### Screening crystals that contain iron for a target net spin moment per atom

Among 10 crystals that contain iron, we search for one with a net spin moment per atom of 1.8 μB within 0.1 μB, calculating each candidate separately with PBE in SIESTA 5.4.2. These values were computed on structures relaxed beforehand with PBEsol. Before starting, we collect the density of states near the Fermi level of each candidate from earlier calculations in a table.

| candidate | structure | DOS within 0.2 eV of the Fermi level (states/eV per atom) |
|---|---|---|
| Fe3Pd | Fm-3m | 0.918 |
| FeSb2 | I4/mcm | 0.814 |
| FeMoSi2 | P2_1 | 0.755 |
| FeCoNi | I4mm | 1.064 |
| Fe2CoNi | I4/mmm | 0.966 |
| FeRu2Sn | Heusler | 0.530 |
| Fe2Co3Ni | Pmm2 | 0.990 |
| MnFe2Ni3 | P2/m | 0.894 |
| LaFeO3 | cubic perovskite | 0.447 |
| MgFeGe | P-62m | 0.714 |

For crystals that contain iron, a higher density of states near the Fermi level mostly goes with a larger net spin moment per atom, as earlier results show. We use this to choose. The first candidate is MnFe2Ni3, whose net spin moment per atom comes out as 1.5 μB. As the value falls short of the target, the next candidate should have a higher density of states near the Fermi level. This is Fe2CoNi, at 0.966 states/eV per atom, which gives 1.8 μB. That result matches the target of 1.8 μB, and the search stops after two runs.